Which of these 11 single layers has an electron affinity of 0.8 eV, within 0.1 eV? We calculate the electron affinity one candidate at a time with r2SCAN+rVV10 in VASP.

For each candidate, the band gap is already known from earlier calculations, as listed here.

| candidate | band gap (eV) |
|---|---|
| MoSe2 | 1.568 |
| Sn2TeSe | 1.134 |
| ZrSnS4 | 0.644 |
| SnO2 | 3.441 |
| HfSnO3 | 3.947 |
| Bi2BrClO2 | 2.960 |
| SnSe2 | 1.097 |
| MgH2O2 | 3.969 |
| SnS2 | 1.950 |
| PtTeSe | 0.648 |
| PbPTe3 | 1.337 |

In earlier results for single layers, the electron affinity was mostly smaller where the band gap was larger. This tells us which candidate to try next.

For SnO2, the first candidate, the electron affinity is 5.4 eV. That is too high, so the next pick has a larger band gap: MgH2O2, at 3.969 eV. It gives 0.8 eV. This is the crystal we were after, found after two runs.